At which pressure does the volume per atom of TaNbV2Si4 (Pmmm) reach 13.02 Å³, within 0.05 Å³? PET-OMAD-S calculations in UPET 0.3.1 answer this. Calculations are available only at the following settings: 0, 4, 8 and 16 GPa.

Starting at 4 GPa, the value comes out as 13.78 Å³.

The value so far is too high. Since pressure lowers the volume per atom, the next run uses 8 GPa, which gives 13.50 Å³.

The last two runs, joined by a straight line, meet the target at about 14.9 GPa. The run at 16 GPa, the nearest available, gives 13.01 Å³.

This is within the tolerance, which ends the search after three runs.

The following table gives every run in order of execution.

\begin{tabular}{lr}
\hline
pressure (GPa) & volume per atom (Å³) \\
\hline
4 & 13.78 \\
8 & 13.50 \\
16 & 13.01 \\
\hline
\end{tabular}